Which of 15 films with (110) faces that contain nitrogen has a minimum direct gap of 2.6 eV, within 0.1 eV? The minimum direct gap is calculated for one candidate at a time with PBEsol in Quantum ESPRESSO. The table below lists the mean nearest-neighbour distance of the candidates, as obtained in earlier calculations.

| candidate | crystal structure | film | mean nearest-neighbour distance (Å) |
|---|---|---|---|
| InAlN2(110) | P4/mmm | 4.4 Å | 2.06 |
| YN(110) | rock salt | 10.3 Å | 2.27 |
| Mg3BN3(110) | P4/mmm | 10.9 Å | 1.75 |
| Sc3InN4(110) | P4/mmm | 11.3 Å | 2.20 |
| Al5B2N7(110) | – | 11 Å, B at the surface | 1.74 |
| AlIn2N3(110) | – | 11 Å, Al at the surface | 2.01 |
| ScAlGaN3(110) | I4mm | 6.5 Å | 2.03 |
| CdCN2(110) | I-42d | 10.3 Å | 1.45 |
| GaN(110) | zinc blende | 9.6 Å | 1.91 |
| In2PN(110) | – | 8 Å, N at the surface | 2.25 |
| Sc3AlInN5(110) | I4mm | 4.4 Å | 2.08 |
| ZrNF(110) | half-Heusler | 5.5 Å | 2.17 |
| Y2Sc3N5(110) | I4/mmm | 4.7 Å | 2.16 |
| TaNO(110) | P2_1/c | 3.5 Å | 1.92 |
| InN(110) | zinc blende | 8.8 Å | 2.11 |

Earlier results for films with (110) faces that contain nitrogen show that those with a larger mean nearest-neighbour distance mostly have a smaller minimum direct gap. This tendency guides the choice among the candidates.

1. We start with InAlN2(110), which gives 1.6 eV.
2. The value falls short of the target, so we turn to a smaller mean nearest-neighbour distance and calculate Mg3BN3(110) (1.75 Å), which yields 0.8 eV.
3. The result for Mg3BN3(110) moved away from the target, against the rule of thumb, so the mean nearest-neighbour distance is not all that counts. The search continues. With the result below the target, we continue with CdCN2(110), whose mean nearest-neighbour distance is smaller at 1.45 Å. It gives 2.7 eV.

The search thus ends with this crystal, which meets the target within the tolerance.